Using VASP with TPSS, a series of runs for GaBPN (P3m1) was made to locate the biaxial strain in the (0001) plane that gives a volume per atom of 12.708 Å³ to within 0.040 Å³. Only the settings 0, +1.2, +2.4 and +3.6 % were accessible in the calculations.

Starting at 0 %, the calculation yields 11.920 Å³. Given that stretching a crystal usually gives it more volume, and that the value so far is too low, the next setting is +2.4 %. It gives 12.437 Å³. The linear estimate based on the last two runs is about +3.7 %. Running at the nearest available setting, +3.6 %, yields 12.699 Å³. With this value inside the tolerance, the search is complete.

In the table that follows, each run mentioned above appears in the order in which it was performed.

```
strain (%)  volume per atom (Å³)
0                         11.920
2.4                       12.437
3.6                       12.699
```